# Search over pressure for a target density in Si5Ge3Sn4 (Cm)

For Si5Ge3Sn4 (Cm), the pressure is adjusted until the density comes to 4.82 g/cm³, within 0.02 g/cm³. The density is calculated with PBEsol in VASP. Runs are available only at 0, 2, 4, 6 and 8 GPa.

The first setting is 0 GPa. It gives 4.33 g/cm³.
So far the result is too low. Because pressure raises the density, the search moved to 4 GPa. That run gave 4.60 g/cm³.
A straight line through the last two results meets the target near 7.3 GPa. The run at 8 GPa gives 4.82 g/cm³.
This is within the tolerance of the target, so the search stops.